We require the pressure that brings the lattice parameter c of Ga2InBN4 (Cm) to 5.2765 Å (tolerance 0.0080 Å). Runs were made with MACE 0.3.16 at the MACE-MPA-0 level. The settings that can be calculated are 0, 5, 10 and 20 GPa. Values in between cannot be run.

The first run, at 10 GPa, gives 5.3493 Å. Because pressure usually shortens the lattice parameters, a value that is too high points towards 20 GPa. That setting is run next and yields 5.2757 Å. That is close enough to the target, and the search stops at this point.